Which pressure gives Cd4HgSe4S (R3m) a density of 6.07 g/cm³, within 0.04 g/cm³, is the question here, and calculations with PBEsol in VASP settle it. Only the settings 0, 2, 4 and 6 GPa enter the calculations, so the answer must come from among them.

Starting at 0 GPa, we find 5.99 g/cm³. The search now has a value that is too low. Because pressure raises the density, it turns to 4 GPa, and this run produces 6.38 g/cm³. Between 0 GPa and 4 GPa the result crosses the target, so we run 2 GPa next. It yields 6.20 g/cm³. The neighbouring settings 0 GPa and 2 GPa give results on either side of 6.07 g/cm³, but neither falls within the tolerance. The closer of the two is 0 GPa, with 5.99 g/cm³. A straight line between the two results reaches the target at about 0.8 GPa.